# Target band gap search in crystals with the zinc-blende structure

Using VASP with r2SCAN+SOC, candidates from 12 crystals with the zinc-blende structure are calculated one by one until one has a band gap of 0.242 eV within 0.040 eV. Relaxation of the structures had been done with PBEsol ahead of these runs.

For guidance, the known mean atomic mass of each candidate appears in the following table.

| candidate | mean atomic mass (u) |
|---|---|
| PtGe | 133.86 |
| GaAs | 72.32 |
| TiC | 29.94 |
| TaGe | 126.79 |
| GaSb | 95.74 |
| LuTe | 151.28 |
| SnC | 65.36 |
| SiGe | 50.36 |
| GeSn | 95.67 |
| GaBi | 139.35 |
| TiGe | 60.25 |
| GaP | 50.35 |

Guiding the choice is a trend from earlier results for crystals with the zinc-blende structure: those with a higher mean atomic mass mostly have a smaller band gap.

1. A first calculation, for SnC, returns 1.025 eV.
2. Too high. Turning to a higher mean atomic mass, the next candidate is TaGe (126.79 u), which gives 0.000 eV.
3. Since the result falls short of the target, GaSb follows, with a lower mean atomic mass of 95.74 u, and yields 0.250 eV.

With a result matching 0.242 eV, this crystal is the one looked for. It took three runs.